### Tuning the volume per atom of ZnCd2Te2S (Imm2) by biaxial strain in the (001) plane

For ZnCd2Te2S (Imm2), the biaxial strain in the (001) plane is adjusted until the calculated volume per atom lies within 0.03 Å³ of 27.97 Å³. All runs use LDA in VASP. Only the settings -2, -1, 0, +1 and +2 % can be computed.

The first run, at 0 %, gives 27.79 Å³.

It is known that stretching a crystal usually gives it more volume. With the present value too low, the next run uses +1 % and gives 27.95 Å³. With this result the target of 27.97 Å³ is reached within the tolerance, and the search stops.